At which pressure does the maximum zone-centre phonon frequency without LO shift of CdCu2SiTe4 (I-42m) reach 362 cm⁻¹, within 3 cm⁻¹? To answer this, calculations with PBEsol in SIESTA 5.4.2 are run at several settings. The calculations, however, can only be carried out at 0, 2, 4 and 8 GPa, and at no other settings.

We begin at 0 GPa, where the calculation yields 354 cm⁻¹.

The first run already used a setting at one end of the available range, and its value came out too low. Only settings on one side of it are therefore left to try, so the search moves on to 4 GPa, which gives 381 cm⁻¹.

From the last two points, a straight line hits the target at about 1.2 GPa. Running at 2 GPa, as close as the settings allow, yields 367 cm⁻¹.

Between the neighbouring settings 0 GPa and 2 GPa the result passes the target of 362 cm⁻¹, but neither of them lands within the tolerance. The search therefore stops here, with 2 GPa as the closest setting at 367 cm⁻¹. Drawing a straight line between the two results, one would expect to hit the target at about 1.2 GPa.